The task is to find the strain along [110] under uniaxial stress that brings the volume per atom of GaP (zinc blende) to 20.99 Å³ within 0.02 Å³. To this end, calculations were performed with PET-OMat-S in UPET. Calculations can be carried out only at the following settings: -2, -1, 0, +1 and +2 %.

The initial run was made at −1 % and produced 20.75 Å³. The value obtained so far is too low. Since stretching a crystal usually gives it more volume, the next run was made at 0 %, which gives 20.87 Å³. A linear estimate from the last two results places the target at about +1.0 %. The run was made at +1 %, the closest setting available, and yielded 20.98 Å³. The result is within the tolerance, so no further runs are required.